Sought here is the biaxial strain in the (001) plane that gives Ge8Se7S (Pm) a volume per atom of 23.711 Å³ within 0.090 Å³. The values come from rev-vdW-DF2 in VASP 6.6.1. At settings other than -2.4, -1.2, 0, +1.2 and +2.4 %, no runs can be done.

Starting at -1.2 % yields 22.826 Å³. It is known that stretching a crystal usually gives it more volume. With the current value too low, that points to 0 %, and the run there gives 23.292 Å³. A straight line through the last two runs reaches the target at about +1.1 %. The nearest available setting, +1.2 %, gives 23.748 Å³. The target of 23.711 Å³ is met within the tolerance, and the search is complete after three runs.